Which biaxial strain in the (0001) plane brings the maximum zone-centre phonon frequency without LO shift of CrC (WC type) to 635.38 cm⁻¹, give or take 1.00 cm⁻¹? The answer comes from PBEsol calculations in VASP 6.6.1. Results are available for -3, -2, -1 and 0 %, and nowhere in between.

The search opens with a run at -2 %, which gives 644.44 cm⁻¹. This is too high, and one run does not show which way to go, so a second run follows at 0 %. It gives 631.55 cm⁻¹. Following a straight line through the last two points, the target should be reached near -0.6 %. At -1 %, the closest available setting, the result is 638.56 cm⁻¹. Neither -1 % nor 0 % gives a result within the tolerance, even though these neighbouring settings enclose the target of 635.38 cm⁻¹. The better of the two is -1 %, at 638.56 cm⁻¹. A linear estimate between them puts the target at about -0.5 %.